A search for density of states near the Fermi level among crystals of space group P3m1 that contain sulfur

Which of 8 crystals of space group P3m1 that contain sulfur has a density of states near the Fermi level of 0.461 states/eV per atom, within 0.007 states/eV per atom? The density of states near the Fermi level is calculated with PBE in PySCF, one candidate at a time. Structure relaxation was done separately, with PBE+D3(BJ), ahead of the calculations reported here.

For every candidate, the mean atomic mass is known in advance, as the table shows.

| candidate | mean atomic mass (u) |
|---|---|
| NbWTe2S2 | 99.34 |
| NbWTeS3 | 83.42 |
| ReMoTe3S | 116.17 |
| ReMoSe2S2 | 84.04 |
| ReWTe3S | 130.82 |
| TiSeS | 52.97 |
| NbMoSe2S2 | 68.49 |
| NbWSe2S2 | 83.13 |

In earlier results for crystals of space group P3m1 that contain sulfur, a higher density of states near the Fermi level mostly came with a higher mean atomic mass, so the mean atomic mass serves as a guide. The first candidate is NbWTeS3, with a density of states near the Fermi level of 0.724 states/eV per atom. The result is above the target. Moving to a lower mean atomic mass, we try TiSeS (52.97 u), which gives 0.246 states/eV per atom. A straight line through the last two results puts the target at a mean atomic mass of about 66.67 u. Of the crystals left, NbMoSe2S2 comes nearest, at 68.49 u, and gives 0.463 states/eV per atom. This crystal fits the target, and the search ends here.